The task is to find the pressure at which SnO2 (rutile) has a volume per atom of 12.330 Å³, to within 0.030 Å³. The calculations use MACE-MPA-0+D3(BJ) in MACE 0.3.16. Only the following settings are available for runs: 0, 4, 8 and 12 GPa.

At 8 GPa, the starting point, the result is 11.852 Å³.

At this stage the value is too low. Physics helps with the next step: pressure lowers the volume per atom. We therefore choose 0 GPa, which gives 12.329 Å³. This result is close enough to the target of 12.330 Å³, and we stop here after two runs.